Selecting among crystals that contain nitrogen by formation energy

The aim is to find, among 10 crystals that contain nitrogen, one whose formation energy equals −0.79 eV/atom within 0.02 eV/atom. Candidates are calculated one at a time with PBEsol, using Quantum ESPRESSO. Values of volume per atom for all candidates, known from earlier calculations, are collected in the table below.

| candidate | structure | volume per atom (Å³) |
|---|---|---|
| BeSiN2 | I-42d | 8.336 |
| Ta2NbN5 | Cmc2_1 | 12.671 |
| Hf4C3N | R-3m | 12.057 |
| Ti5C2N3 | C2/m | 9.521 |
| Al2GaPN2 | Cm | 13.386 |
| HfSi3Ge2N8 | C2 | 10.905 |
| TiNbCrN3 | P-3m1 | 9.411 |
| In2AsN | P-4m2 | 21.160 |
| VW2N3 | R32 | 9.527 |
| Al3In2N5 | R3m | 12.367 |

For crystals that contain nitrogen, earlier results indicate that the formation energy is mostly higher where the volume per atom is larger. This trend guides the search. Hf4C3N is calculated first and gives a formation energy of −1.30 eV/atom. The value is too low. We therefore turn to Al2GaPN2, whose volume per atom is larger at 13.386 Å³, and obtain −0.78 eV/atom. The search is thus complete after two runs, with this crystal as the result.